This search seeks the biaxial strain in the (0001) plane for which CaCN2 (R-3m) has a Poisson's ratio of 0.3800, with a tolerance of 0.0008. Each run is a PBEsol calculation performed in Quantum ESPRESSO. Within this study, a crystal can be evaluated at -0.8, 0, +0.8 and +1.6 % only.

The first run, at −0.8 %, gives 0.3860.

The first run used the extreme setting, and the value it gave is too high. Only settings on one side of the range remain, so 0 % is tried next. It gives 0.3798.

This value satisfies the tolerance, and the search therefore ends.

Interpolating between the calculated points, the setting for exactly 0.3800 is estimated at about −0.026 %.